**Finding the biaxial strain in the (100) plane that gives YSc2AlN4 (Cm) a wanted density**

Question: at what biaxial strain in the (100) plane is the density of YSc2AlN4 (Cm) equal to 4.79 g/cm³, within 0.01 g/cm³? Method: r2SCAN calculations with VASP. The choice is limited to -1.5, -0.75, 0, +0.75 and +1.5 %, the only settings at which runs can be made.

A first run at 0 % gives 4.67 g/cm³. The current value is too low. Since stretching a crystal usually lowers its density, we choose -1.5 %, and the result is 4.79 g/cm³. This is within the tolerance, so the search stops here.